The goal is a density of 6.77 g/cm³, within 0.20 g/cm³. We test 11 crystals of space group R-3m one by one, using PBE in VASP 6.6.1.

The known mean atomic masses of the candidates are as follows.

| candidate | mean atomic mass (u) |
|---|---|
| Li2Cl3 | 24 |
| Se3S2 | 60 |
| K2IF | 56 |
| LiSc2 | 32 |
| BeSe5 | 67 |
| NbAl2N3 | 31 |
| Al2Si3N | 25 |
| Sn2Pb3Se5 | 125 |
| Be3H2 | 6 |
| Al3Si2F | 26 |
| ScAl2N3 | 23 |

Among crystals of space group R-3m, those with a higher mean atomic mass mostly have a higher density, according to earlier results. The search uses this trend.

The search begins with Al3Si2F, which gives 2.29 g/cm³. Since the value is too low, we try Sn2Pb3Se5. Its mean atomic mass of 125 u is higher. The result is 7.13 g/cm³. Too high, so a crystal with a lower mean atomic mass is tried: BeSe5, at 67 u, which gives 5.27 g/cm³. We report a negative result. Based on the data and the selection rule, the sought crystal should have a mean atomic mass from 67 u to 125 u. The remaining candidates all lie outside this interval. Sn2Pb3Se5 came closest, with 7.13 g/cm³.